Formation energy screening across crystals that contain tantalum

The aim is to find, among 14 crystals that contain tantalum, one with a formation energy of −0.5549 eV/atom (tolerance 0.0300 eV/atom). Each candidate is calculated in turn with r2SCAN+D3(BJ) in VASP 6.6.1. For guidance, the known mean atomic mass of every candidate is listed below.

| candidate | structure | mean atomic mass (u) |
|---|---|---|
| TaInSe2S2 | Pm | 86 |
| TaSe2 | R3m | 113 |
| TaPt2Se4S2 | P3m1 | 106 |
| TaNbTe2SeS | P3m1 | 107 |
| Ta2W2TeSe7 | Cm | 117 |
| YTaSe2S4 | Pm | 70 |
| ZrHfTaNbSe8 | P2/m | 98 |
| TaNb2MoSe8 | Pmm2 | 91 |
| HfTaSnSe6 | P3m1 | 106 |
| TaReTe2S2 | P-6m2 | 114 |
| TiTaSnS6 | R3 | 60 |
| TaW3Te5Se3 | Pm | 134 |
| YTaS6 | Pm | 58 |
| TaWMo2Se8 | Pmm2 | 99 |

Previous results for crystals that contain tantalum say that a higher mean atomic mass mostly means a higher formation energy, at least within this group. The search relies on that.

TaPt2Se4S2 first: −0.6291 eV/atom. Too low, so next a crystal with a higher mean atomic mass: TaReTe2S2 (114 u), which gives −0.5568 eV/atom. That is close enough to −0.5549 eV/atom to be within the tolerance, so this crystal is the one sought.